### Finding a target ionisation energy for SiGe3 (P3m1) by varying the thickness of a hydrogen-capped film with (11-20) faces

We want to find the thickness of a hydrogen-capped film with (11-20) faces at which SiGe3 (P3m1) has an ionisation energy of 5.0 eV, allowing 0.1 eV either way. Each run is a calculation with PBEsol in Quantum ESPRESSO 7.5. Runs are available at 5.9, 7.9, 9.9 and 11.8 Å and at no other settings.

The first run, at 7.9 Å, gives 4.7 eV.

That is too low. With one run we cannot yet tell which way to go, so we try 11.8 Å next and get 4.4 eV.

The last step went the wrong way, so we go to the other side, to 5.9 Å. This gives 5.0 eV.

That is within the tolerance, and no further runs are needed.